Using HSE06 in the unnamed code, I looked for the biaxial strain in the (100) plane that brings the strain normal to the plane of SnO2 (rutile) to 3.61 %, to within 0.40 %. Keep in mind that we can run it at -3, -1.5, +1.5 and +3 %, and at no other setting.

The first setting tried was +3 %, and it gave -3.75 %. Up to now the value is too low. It is known that a crystal that is stretched in a plane usually gets thinner across it. Following that, the search moves on to +1.5 %, where the result is -1.89 %. Going by a straight line through the last two points, the target should be reached near -2.9 %. The nearest available setting, -3 %, gave 3.80 %. This result is close enough to 3.61 %, so no further runs are needed. The search took three runs in total.